The aim was to find the pressure for which the band gap of Sc2AlGaO6 (Cm) equals 6.25 eV within 0.02 eV. All runs used PBE0 in VASP 6.6.1. These calculations were performed on structures relaxed earlier with PBE. Calculations are available only at the following settings: 0, 2.5, 5 and 7.5 GPa.

The first setting, 0 GPa, gives a value of 6.06 eV. The first run used the extreme setting and returned a value that was too low. This left settings on a single side of it, of which 2.5 GPa was tried next. The result was 6.24 eV. The tolerance is thus satisfied, and the search terminates after two runs.